**The band gap of crystals that contain lithium: a targeted search**

Which of 13 crystals that contain lithium has a band gap of 2.092 eV, within 0.200 eV? The candidates are calculated one by one with HSE06@PBE in GPAW. All values refer to crystal structures that had been relaxed with PBEsol in an earlier step. The mean atomic mass of each candidate is already known and is listed below.

| candidate | structure | mean atomic mass (u) |
|---|---|---|
| LiBiTeSe | Pmn2_1 | 105.6 |
| KLiI2O8 | R-3m | 35.7 |
| Cs2LiGaCl6 | P4/mmm | 55.5 |
| Li7NbO6 | R3 | 17.0 |
| LiAg3C2O6 | P1 | 37.5 |
| LiGaC | half-Heusler | 29.6 |
| LiAgSb2F12 | R-3m | 36.6 |
| LiLu4AlS8 | F-43m | 70.7 |
| Li6SbAs | R-3m | 29.8 |
| KLiTa2O6 | R3 | 50.4 |
| Li3BrCl2 | Immm | 28.6 |
| LiCNO | R3m | 12.2 |
| CsLiTa2O6 | P4/mmm | 59.8 |

For crystals that contain lithium, earlier results indicate that the band gap is mostly smaller where the mean atomic mass is higher. The choice of the next candidate follows this.

1. Starting with LiAgSb2F12, the calculation gives a band gap of 3.830 eV.
2. Since the value is too high, a candidate with a higher mean atomic mass follows, namely CsLiTa2O6 with 59.8 u. The calculation gives 3.710 eV.
3. The result lies above the target. Moving to a higher mean atomic mass, the next candidate is LiLu4AlS8, at 70.7 u, and it gives 2.210 eV.

This crystal is therefore the one sought, and the search ends.